Aim of this experiment: find, among 12 crystals that contain tungsten, one with a density of 18.213 g/cm³ (tolerance 0.500 g/cm³). Method: HSE06 in the unnamed code, one candidate after the other.

Before the search, the mean atomic mass of each candidate is available. The values are these:

| candidate | mean atomic mass (u) |
|---|---|
| TaWGe (P4/nmm) | 146 |
| Cu2W (P6/mmm) | 104 |
| CaWO4 (I4_1/a) | 48 |
| CrWSbO (P4/nmm) | 93 |
| Ti3WO8 (Immm) | 38 |
| NbW2Si6 (C222) | 70 |
| AlGaW2S8 (Cm) | 60 |
| AlWO4 (C2/m) | 46 |
| Ir3Ru3W2 (P-6m2) | 156 |
| IrW (Pmma) | 188 |
| Pt3Ru3W2 (P-6m2) | 157 |
| Ti2CuW (P4/mmm) | 86 |

Among crystals that contain tungsten, a higher mean atomic mass mostly goes with a higher density, as earlier results show. We use this to choose which candidate to calculate.

The first calculation, for IrW, gives 21.218 g/cm³.

The result is above the target. We therefore choose a candidate with a lower mean atomic mass, namely Pt3Ru3W2 (157 u), and obtain 18.170 g/cm³.

That meets the target of 18.213 g/cm³, so the search stops with this crystal.